To find a crystal with a linear thermal expansion coefficient at 300 K of 7.33 ×10⁻⁶/K (tolerance 0.40 ×10⁻⁶/K) among 13 crystals of space group Cmcm, we calculated candidates individually with PBEsol in VASP 6.6.1.

For each candidate, the table below lists the Debye temperature from earlier calculations.

\begin{tabular}{lr}
\hline
candidate & elastic Debye temperature (K) \\
\hline
HfAl & 361.24 \\
CdSO4 & 354.45 \\
CrB & 990.72 \\
CaSn & 248.65 \\
BaPb & 136.23 \\
KAuSe & 117.81 \\
HfSi & 400.47 \\
TiSi2 & 723.51 \\
ZrSi & 525.95 \\
BaSn & 169.02 \\
VGaO4 & 529.50 \\
BaSi & 217.85 \\
YSi & 457.97 \\
\hline
\end{tabular}

The choice of the next candidate was based on earlier results for crystals of space group Cmcm, in which a higher Debye temperature mostly accompanies a smaller linear thermal expansion coefficient at 300 K.

Starting with YSi, we obtain a linear thermal expansion coefficient at 300 K of 8.80 ×10⁻⁶/K.

Being too high, the value calls for a higher Debye temperature. For ZrSi, with 525.95 K, the result is 7.13 ×10⁻⁶/K.

The search among crystals stopped here, with the sought crystal identified after two runs.